The biaxial strain in the (001) plane at which SiC (zinc blende) reaches the wanted density

I looked for the biaxial strain in the (001) plane at which SiC (zinc blende) has a density of 3.324 g/cm³, within 0.008 g/cm³. The runs used PET-OMAD-S in UPET. The calculations can only be done at -3.6, -2.4, -1.2 and 0 %, so those are the values to pick from.

At 0 %, the result was 3.217 g/cm³.

We are too low at this point. It is known that stretching a crystal usually lowers its density. That points to −1.2 %, which gives 3.268 g/cm³.

Drawing a straight line through the last two points gives about −2.5 %. The closest I could run was −2.4 %, which gave 3.321 g/cm³.

This lies within the tolerance of the target. The search took three runs.